Finding a crystal with the right band gap among crystals that contain silicon

Using PBE0@PBE in GPAW 26.7.0, we calculate the band gap of one candidate at a time, looking among 12 crystals that contain silicon for one that gives 6.3 eV within 0.2 eV. The structures used here were relaxed beforehand with PBEsol, another method. Here is the mean atomic mass of each candidate, known before the search begins.

```
candidate      structure  mean atomic mass (u)
Si3Ge3N8              Pm                    30
HfSi2GeSn2N8          Pm                    47
Si10GeSn              Cm                    39
Si3SnO8               C2                    28
Hf2SiGeO8           Cmm2                    49
Si3SnC4            P-43m                    31
SiGeN2O             P2_1                    29
Si5Ge                 Pm                    36
ZnSiAs2            I-42d                    61
ZrSi4GeSn2O16       Fmmm                    32
Si2GeSn3N8            Pm                    43
ZrSiO4          I4_1/amd                    31
```

Among crystals that contain silicon, earlier results show that the band gap is mostly smaller when the mean atomic mass is higher. This guides our choice of candidate.

The first candidate is Si3SnC4, and its band gap comes out as 3.2 eV. The result is below the target. Following the rule of thumb, we move to a lower mean atomic mass and choose Si3SnO8 (28 u), which gives 6.2 eV. This crystal matches the target closely enough, and the search is complete.